One candidate at a time, calculations with PET-OMat-S in UPET determine the elastic constant C12 until one of 10 crystals with the bcc structure gives 49.6 GPa within 7.0 GPa. The following table gives the mean nearest-neighbour distance of each candidate from earlier calculations.

```
candidate  mean nearest-neighbour distance (Å)
In                                      3.2997
Bi                                      3.4836
Cu                                      2.4868
Ni                                      2.4141
Mo                                      2.7373
W                                       2.7590
Sr                                      4.1186
Nb                                      2.8749
Sb                                      3.2843
Tl                                      3.4421
```

Earlier results for crystals with the bcc structure show that those with a larger mean nearest-neighbour distance mostly have a lower elastic constant C12. This guides the choice of candidates. Starting with Cu, the search obtains 148.7 GPa. Since the value lies above the target, the search picks Sb, whose mean nearest-neighbour distance of 3.2843 Å is larger. It gives 51.3 GPa. This crystal is the one the search looks for, so the search stops here.